Among 12 films with (100) faces, the search looks for an ionisation energy of 4.605 eV, within 0.100 eV. Each candidate is calculated in turn with PBE in GPAW. Structures were relaxed beforehand with r2SCAN.

The band gap of each candidate, known from earlier calculations:

| candidate | crystal structure | film | band gap (eV) |
|---|---|---|---|
| Tl2CdGeTe4(100) | I-42m | 12.5 Å | 0.8 |
| ScTaO4(100) | I-4m2 | 5.9 Å | 2.1 |
| KCdSb(100) | P4/nmm | 19.2 Å | 0.3 |
| HfO2(100) | P4_2/nmc | 3.6 Å | 4.0 |
| ZnCd2Te3(100) | Imm2 | 6.7 Å | 1.6 |
| SiGeO4(100) | P2_1 | 13.0 Å | 1.4 |
| Al2GaAs3(100) | Imm2 | 12.1 Å | 1.1 |
| RbO(100) | Immm | 12.5 Å | 0.9 |
| SnPb2Te2Se(100) | Imm2 | 8.9 Å | 0.5 |
| CdHgS2(100) | Pca2_1 | 7.2 Å | 1.4 |
| KMgBi(100) | P4/nmm | 12.2 Å | 0.4 |
| AlInP2(100) | Pmn2_1 | 6.0 Å | 1.2 |

The choice is guided by earlier results for films with (100) faces: where the band gap is larger, the ionisation energy is mostly higher as well.

SiGeO4(100) is run first and yields 6.523 eV. Too high. Next comes KCdSb(100), with a smaller band gap of 0.3 eV, giving 3.206 eV. The last two results, on a straight line, call for a band gap near 0.8 eV. Tl2CdGeTe4(100) comes closest with 0.8 eV and gives 5.272 eV. A linear estimate gives a band gap of about 0.6 eV. The closest remaining candidate is SnPb2Te2Se(100), at 0.5 eV, with 4.376 eV. No match found. The expected band gap runs from 0.5 eV to 0.8 eV, based on the results so far and the search rule. No untried candidate lies in this interval. The nearest result was that of SnPb2Te2Se(100), at 4.376 eV.